The task is to find, among 12 crystals that contain carbon, one with an elastic constant C11 of 324.0 GPa, within 10.0 GPa. Candidates are calculated one by one with SevenNet-l3i5 in SevenNet.

The volume per atom of every candidate has been calculated before. These values appear in the table.

| candidate | structure | volume per atom (Å³) |
|---|---|---|
| Ta3W3C2N | P3 | 13.092 |
| Cd4CF4 | I4/mmm | 14.287 |
| Nb3CN2 | P-6m2 | 11.356 |
| HfWSiC | R3m | 14.326 |
| Mo2GeC | P-6m2 | 13.290 |
| Ti6VSiC4 | P-6m2 | 12.261 |
| NbSi7C8 | P3m1 | 10.924 |
| MoGeSnC | P3m1 | 18.718 |
| SiPbC2 | R3m | 14.068 |
| Hf2TaC2N | P-3m1 | 11.848 |
| MgHfInC | P-6m2 | 18.209 |
| VMoC | R3m | 11.919 |

Earlier results for crystals that contain carbon show that a larger volume per atom mostly goes with a lower elastic constant C11. This guides the choice among these candidates. We start with Nb3CN2, which gives 483.5 GPa. Above target. We move to a larger volume per atom and calculate HfWSiC, at 14.326 Å³. This gives 255.7 GPa. By a linear estimate, the target corresponds to a volume per atom of about 13.436 Å³. Among those left, Mo2GeC (13.290 Å³) is closest. The calculation gives 288.5 GPa. A straight line through the last two results puts the target at a volume per atom of about 12.169 Å³. Of the remaining candidates, Ti6VSiC4 comes nearest, at 12.261 Å³. It gives 331.6 GPa. Its result lies within the tolerance of the target value, 324.0 GPa. This crystal is the one sought.